The question addressed here is at which share of Mg replaced by Pb the density of states near the Fermi level of CaMgGe (half-Heusler) comes to 0.577 states/eV per atom within 0.010 states/eV per atom. Calculations with PBE in the unnamed code provide the answer. Runs can be carried out at 25, 50, 75 and 100 %, and at no other setting.

Starting at 75 %, the calculation returns 0.510 states/eV per atom. The result lies below the target. Since one run alone does not indicate the direction, a second run follows at 25 %, giving 0.286 states/eV per atom. Following a straight line through the two latest results leads to about 90 %. The nearest setting, 100 %, produces 0.579 states/eV per atom. The target of 0.577 states/eV per atom is thereby met within the tolerance, and the search ends after three runs.